This search finds the biaxial strain in the (100) plane that gives Hf2SiSnO8 (I-4m2) a mean nearest-neighbour distance of 1.8448 Å, within 0.0009 Å. Each run is a PBEsol calculation in the unnamed code. Only the settings 0, +1.5, +3 and +4.5 % can be computed.

A first calculation at +3 % returns 1.8507 Å. The value so far is too high. Since stretching a crystal usually moves its atoms apart, the next run uses 0 %, which gives 1.8391 Å. By a linear estimate the target lies at about +1.5 %. The run at +1.5 %, the nearest setting, gives 1.8445 Å. This matches the target within the tolerance. The search ends here, after three runs.